The question addressed here is which of 12 crystals that contain chlorine has a mean nearest-neighbour distance of 3.1281 Å, within 0.0200 Å. The mean nearest-neighbour distance is calculated for one candidate at a time with PBE in Quantum ESPRESSO. The table below gives the mean atomic mass, known in advance, for every candidate.

| candidate | mean atomic mass (u) |
|---|---|
| CsPbBrCl2 (P4/mmm) | 98 |
| Rb2HfCl6 (Fm-3m) | 62 |
| Cs2SnPbBr3Cl3 (Pm) | 94 |
| Na3ICl2 (P-3m1) | 44 |
| Li2BrCl (P4/mmm) | 32 |
| Cs5ICl4 (P4/mmm) | 93 |
| NaCl (CsCl type) | 29 |
| Li4Br3Cl (Pm-3m) | 38 |
| SrMgCl4 (P4/mmm) | 42 |
| GeSnPb2Cl8 (P2/m) | 74 |
| Na2HCl (R-3m) | 21 |
| NaLiCl2 (P4/mmm) | 25 |

Among crystals that contain chlorine, previous calculations indicate that a higher mean atomic mass generally accompanies a larger mean nearest-neighbour distance. The search is directed accordingly.

The first calculation concerns Li2BrCl and yields a mean nearest-neighbour distance of 2.6661 Å. Because this value is below the target, the next calculation concerns GeSnPb2Cl8, whose mean atomic mass is higher, at 74 u. It returns 2.9348 Å. The value lies below the target. The next candidate is therefore Cs2SnPbBr3Cl3, with a higher mean atomic mass of 94 u, and its calculation yields 3.0209 Å. As the result is too low, CsPbBrCl2 is chosen next, its mean atomic mass of 98 u being higher. It produces 3.1311 Å. The result matches the target of 3.1281 Å, so this crystal is the one sought, found after four runs.